Finding the biaxial strain in its plane that gives CdI2 (single layer) a chosen maximum zone-centre phonon frequency without LO shift

For CdI2 (single layer), I searched for the biaxial strain in its plane that gives a maximum zone-centre phonon frequency without LO shift of 148.0 cm⁻¹ within 0.4 cm⁻¹, using calculations with PBEsol in GPAW 26.7.0. My calculations are limited to the settings 0, +0.75, +1.5 and +2.25 %.

My first run, at +0.75 %, gave 145.1 cm⁻¹. The first result was too low. To see which direction would bring it up, I also calculated at +1.5 % and got 142.4 cm⁻¹.

A linear estimate from the last two runs put the target at about −0.06 %. I could not use that value exactly, so I ran 0 % instead and obtained 147.8 cm⁻¹. Because this result is within the tolerance of the target, I did not need any further runs.